We have 9 crystals of space group P2_1/c and want one with a band gap of 0.7 eV, give or take 0.1 eV. Each candidate gets its own LDA calculation in Quantum ESPRESSO. The atomic positions and cell shapes are relaxed beforehand with PBEsol.

The mean atomic mass of every candidate is already known, as the table below lists.

```
candidate  mean atomic mass (u)
RuSbTe                    116.8
MgPdTe4                   106.9
NbNO                       41.0
PdPtTe4                   135.3
LiSe2C                     44.2
SiGeO4                     27.5
LiBO2                      12.4
VRuO4                      36.0
CaLa2TiO6                  46.2
```

For crystals of space group P2_1/c, earlier results link the two properties in opposite directions: where the mean atomic mass is higher, the band gap is mostly smaller. That pattern steers the search.

1. We begin with PdPtTe4, which gives 0.0 eV.
2. To raise the value, we try RuSbTe, with a mean atomic mass of 116.8 u, which is lower. It returns 0.7 eV.

This crystal fits the target, and the search finishes after two runs.